## Target maximum zone-centre phonon frequency without LO shift for Ba4Zr3SnO12 (P4/mmm): search over biaxial strain in the (001) plane

This search targets a maximum zone-centre phonon frequency without LO shift of 690 cm⁻¹, within 3 cm⁻¹, for Ba4Zr3SnO12 (P4/mmm), varying the biaxial strain in the (001) plane. All runs use r2SCAN in the unnamed code. Calculations are available only at the following settings: -2, -1, 0, +1 and +2 %.

Starting at 0 %, the calculation returns 721 cm⁻¹.

The value is too high. One run does not indicate the direction, so a second run follows at -2 %, giving 691 cm⁻¹. The deviation from the target is within the tolerance. The search therefore ends.